I wanted to know at which share of Te replaced by S the mean nearest-neighbour distance of PdTe2 (Pa-3) would come to 2.6894 Å, within 0.0300 Å. This was worked out with PBE calculations in VASP. Runs were possible only at the settings 0, 12.5, 62.5, 87.5 and 100 %, so the calculations were limited to these values.

At 62.5 %, the first calculation gave 2.4849 Å.

The value was below the target. Since one run could not show the direction, a second run was made at 87.5 %, which gave 2.2546 Å.

The direction was wrong. A run on the other side, at 0 %, gave 2.7648 Å.

A linear estimate from the last two runs put the target at about 13 %. The closest setting available was 12.5 %, and the run there gave 2.6942 Å.

Since this lay within the tolerance, no further runs were needed, and four runs had been made in total.